I wanted to find out which of 12 crystals that contain tantalum had a Young's modulus of 117.8 GPa, within 10.0 GPa. The candidates were calculated one at a time with PET-OMat-S in UPET.

Before the search, the formation energy of each candidate was collected from earlier calculations:

| candidate | formation energy (eV/atom) |
|---|---|
| HfTiTa2Si8 (P2) | −0.4801 |
| Ta2CoRu (P4/mmm) | −0.2095 |
| Ti2TaNbRu4 (P4/mmm) | −0.4937 |
| TaCu5 (C2/m) | 0.1075 |
| ZrTiTaN3 (P3m1) | −1.5050 |
| Ta2Nb3 (R-3m) | −0.0015 |
| Ta2W3 (C2/m) | −0.0748 |
| Ti2TaCrC2 (P6_3/mmc) | −0.4766 |
| Zr3TaC4 (R-3m) | −0.8783 |
| Ta6C5 (C2/m) | −0.6807 |
| Ta2NbW3C6 (Cm) | −0.2145 |
| TiTaAl3Ni3 (R3m) | −0.4082 |

Since earlier results for crystals that contain tantalum mostly paired a higher formation energy with a lower Young's modulus, this was used to decide which candidate to try.

The first candidate was ZrTiTaN3, with a calculated Young's modulus of 323.6 GPa. The value was too high. The next candidate therefore had a higher formation energy: Zr3TaC4, with −0.8783 eV/atom, which gave 417.7 GPa. Contrary to the rule of thumb, the result for Zr3TaC4 was further from the target. So the formation energy was not all that counted, and I carried on with the search. To bring the value down, a candidate with a higher formation energy was needed. The choice was TaCu5, at 0.1075 eV/atom, and its result was 117.7 GPa. This identified the crystal that had been sought, so no more candidates were checked.